At which strain along [010] under uniaxial stress does the density of Ge2N2O (Cmc2_1) come to 4.321 g/cm³, within 0.004 g/cm³? We answer this with PET-OMat-S calculations in UPET 0.3.1. Calculations are only available at the following settings: 0, +1, +2 and +3 %.

Our first run is at +1 % and gives 4.375 g/cm³. So far the result is too high. We know that stretching a crystal usually lowers its density, and that points the search toward +2 %. The run with +2 % gave 4.349 g/cm³. A linear estimate based on the last two runs gives about +3.1 %. The closest available choice is +3 %, which yields 4.322 g/cm³. That falls within the tolerance, which finishes the search after three runs.

To keep things easy to follow, all runs are collected below in the order they were done.

| strain (%) | density (g/cm³) |
|---|---|
| 1 | 4.375 |
| 2 | 4.349 |
| 3 | 4.322 |